The aim was an in-plane stress of 2.956 GPa for BaSrTi2O6 (Pm), within 0.300 GPa, by adjusting the biaxial strain in the (100) plane. All runs were PET-OMAD-S calculations in UPET 0.3.1. The set-up only allows runs at -1.6, -0.8, +0.8 and +1.6 %, so I can't check any intermediate values.

The first run, at -0.8 %, gave -1.653 GPa. So far the value had come out too low. As more stretching needs more tensile stress, the sensible next step was +0.8 %, and that run gave 1.326 GPa. Drawing a straight line through the last two results gives about +1.68 % for the target. The closest setting I could use was +1.6 %, and there the result was 2.890 GPa. That falls within the tolerance, so no further runs were needed.